The strain along [001] under uniaxial stress required for a given band gap of Al2Ga2GeO8 (Cm)

Calculations with PBEsol in Quantum ESPRESSO are used to find the strain along [001] under uniaxial stress at which the band gap of Al2Ga2GeO8 (Cm) comes to 3.02 eV, allowing a deviation of 0.01 eV. Only the settings -2, -1, 0, +1 and +2 % are accessible to calculation.

The first run, at +1 %, gives 2.97 eV.

The result lies below the target. To establish which way to move, a second run is made at 0 %, yielding 3.01 eV. The deviation from the target is within the tolerance, and the search ends here.